On the pressure required for a target mean nearest-neighbour distance in Si2CO6 (C2)

Calculations with LDA in CP2K serve to establish the pressure at which Si2CO6 (C2) attains a mean nearest-neighbour distance of 1.475 Å, within 0.001 Å. The available runs are restricted to the settings 0, 2, 4, 6 and 8 GPa.

Starting at 6 GPa, the calculation returns 1.471 Å. The last value was too low. Because pressure usually brings the atoms closer together, the search continued at 2 GPa, where the value is 1.475 Å. This lies within the tolerance, and the search is complete after two runs.